**The biaxial strain in the (0001) plane that gives ZnS (wurtzite) a chosen volume per atom**

The target is a volume per atom of 18.99 Å³ for ZnS (wurtzite), with a tolerance of 0.03 Å³. The setting varied is the biaxial strain in the (0001) plane. Each run uses PBEsol in GPAW. Only the settings -0.8, 0, +0.8 and +1.6 % were available for the runs.

Run one is at 0 %, with a result of 19.21 Å³.

The result so far is too high. It is known that stretching a crystal usually gives it more volume. The next run therefore uses −0.8 %. It gives 19.00 Å³. This value meets the target of 18.99 Å³ within the tolerance. The search is complete.